## Which of the crystals of space group P312 has the required maximum zone-centre phonon frequency without LO shift

We seek, among 13 crystals of space group P312, a crystal whose maximum zone-centre phonon frequency without LO shift is 622.46 cm⁻¹ to within 20.00 cm⁻¹. Each candidate is calculated in turn using PBEsol in VASP. Values of bulk modulus for the candidates, known from earlier calculations, are given in the table.

```json
[
  {"candidate": "SrBiSbO6", "bulk modulus (GPa)": 87.99},
  {"candidate": "BaTaSbO6", "bulk modulus (GPa)": 91.79},
  {"candidate": "GaWBiO6", "bulk modulus (GPa)": 144.52},
  {"candidate": "CaSnPbCl6", "bulk modulus (GPa)": 31.30},
  {"candidate": "CdSnPbCl6", "bulk modulus (GPa)": 38.30},
  {"candidate": "BaBiAsO6", "bulk modulus (GPa)": 91.44},
  {"candidate": "CaBiAsO6", "bulk modulus (GPa)": 102.41},
  {"candidate": "BaNaVF6", "bulk modulus (GPa)": 51.74},
  {"candidate": "CdMoSiO6", "bulk modulus (GPa)": 140.53},
  {"candidate": "SrMnSeO6", "bulk modulus (GPa)": 115.88},
  {"candidate": "GaBiSO6", "bulk modulus (GPa)": 164.94},
  {"candidate": "GaBiSeO6", "bulk modulus (GPa)": 151.53},
  {"candidate": "GaBiTeO6", "bulk modulus (GPa)": 144.55}
]
```

Earlier results for crystals of space group P312 show that those with a higher bulk modulus mostly have a higher maximum zone-centre phonon frequency without LO shift. This guides the choice of the next candidate.

The first candidate is SrMnSeO6. Its maximum zone-centre phonon frequency without LO shift comes out as 697.67 cm⁻¹. The value exceeds the target, so the choice moves to a lower bulk modulus. BaTaSbO6 (91.79 GPa) gives 719.14 cm⁻¹. This departs from the rule of thumb, since the result for BaTaSbO6 moved away from the target. The bulk modulus is not all that counts. The search continues. As the result lies above the target, BaNaVF6 is chosen next for its lower bulk modulus of 51.74 GPa. It yields 521.05 cm⁻¹. A linear estimate based on the last two runs points to a bulk modulus of about 72.24 GPa. SrBiSbO6, at 87.99 GPa, is the nearest remaining choice and gives 627.06 cm⁻¹. The search therefore ends with this crystal.